# Which pressure yields the wanted maximum zone-centre phonon frequency without LO shift in Ba2ZrSnO6 (Fm-3m)

At what pressure does the maximum zone-centre phonon frequency without LO shift of Ba2ZrSnO6 (Fm-3m) reach 781 cm⁻¹, within 2 cm⁻¹? Calculations with PBEsol in the unnamed code answer this. Calculations can be done for 0, 1.5, 3 and 4.5 GPa and for no other setting.

The first run, at 3 GPa, gives 793 cm⁻¹. That is too high. One run does not show which way to go, so we try 4.5 GPa. This gives 804 cm⁻¹. A straight line through the last two results points to 1.4 GPa. The nearest setting we can use is 1.5 GPa. It gives 782 cm⁻¹. The target is 781 cm⁻¹, and this result lies within the tolerance. We stop here.